The task is to find the biaxial strain in the (010) plane at which ScAlIn2O6 (Cm) has a mean nearest-neighbour distance of 1.9663 Å, to within 0.0020 Å. The answer is sought through SevenNet-0+D3(BJ) calculations in SevenNet 0.13.0. Calculations are available at the following settings only: -2, -1, 0, +1 and +2 %.

A first run at 0 % gives 1.9860 Å.

It is known that stretching a crystal usually moves its atoms apart. With the current value too high, the appropriate next setting is therefore −1 %, giving 1.9764 Å.

The straight line through the two most recent results meets the target at about −2.1 %. The nearest possible setting is −2 %, and it gives 1.9671 Å.

This falls within the tolerance of the target, so the search ends.